This run series determines the biaxial strain in the (10-10) plane at which the density of TaNbC (P3m1) reaches 11.003 g/cm³, within 0.030 g/cm³. Each run is a PET-OMat-S calculation in UPET. Only the settings 0, +1.5, +3 and +4.5 % are available for runs.

Run one uses 0 %. It yields 11.202 g/cm³. The value so far is too high. Since stretching a crystal usually lowers its density, the next setting is taken from the side this points to. That setting is +1.5 %. It gives 10.998 g/cm³. This value lies within the tolerance. The search is complete after two runs.